The aim here is to find the pressure that gives PbBi5 (P-62m) a lattice parameter c of 5.6876 Å, within 0.0090 Å. I ran the calculations with PBE+D3 in CP2K. The settings are limited to 0, 1.5, 3, 4.5 and 6 GPa, so any run has to use one of them.

I started at 1.5 GPa, which gave 5.6341 Å. At this point the result was too low. It is known that pressure usually shortens the lattice parameters, and that told me which side to search on. The next setting was 0 GPa, with a result of 5.6867 Å. Since this lies within the tolerance, no further runs were needed. The search took two runs in total.